**The minimum direct gap of PbTiO3 (P4mm) as a function of biaxial strain in the (001) plane**

At what biaxial strain in the (001) plane would the minimum direct gap of PbTiO3 (P4mm) reach 3.3 eV, within 0.1 eV? Calculations with G0W0@LDA in ABINIT were used to find out. The calculations started from structures that had already been relaxed with PBEsol. Only a fixed set of settings was available for the simulations: -1, 0, +1 and +2 %.

The search began at −1 %, which gave 4.1 eV.

The first run had used the setting at one end of the range, and its value came out too high. That left only settings on one side, so the next run used +1 %, which gave 3.5 eV.

A linear estimate from the last two runs put the target near +1.7 %, so the run was made at +2 %, the closest setting available. It gave 3.3 eV.

This matched 3.3 eV closely enough, and the search was complete.